We searched for the pressure that brought the lattice parameter c of NbRuW2O8 (Cmmm) to 5.56 Å, within 0.01 Å, using PET-MAD-S 1.6 calculations in UPET 0.3.1. Runs could be carried out only at 0, 3, 6, 9 and 12 GPa.

A first run was made at 0 GPa. It gave 5.65 Å. The value at that point was too high. Since pressure usually shortens the lattice parameters, the next run used 3 GPa, which gave 5.63 Å. Drawing a straight line through the last two results gave about 13.5 GPa for the target. The run at 12 GPa, the nearest possible setting, gave 5.56 Å. This was within the tolerance, and the search ended there.